This part looks for the biaxial strain in the (001) plane that gives InSb (rock salt) a density of 7.037 g/cm³, within 0.008 g/cm³. All runs use PBEsol in VASP 6.6.1. The workflow supports runs at 0, +0.5, +1 and +1.5 % and at no other settings.

We start at +1.5 %, which gives 6.988 g/cm³. So far the result is too low. We know that stretching a crystal usually lowers its density, and that points the search toward +1 %. The run with +1 % gave 7.037 g/cm³. That is within the tolerance, so the search stops here.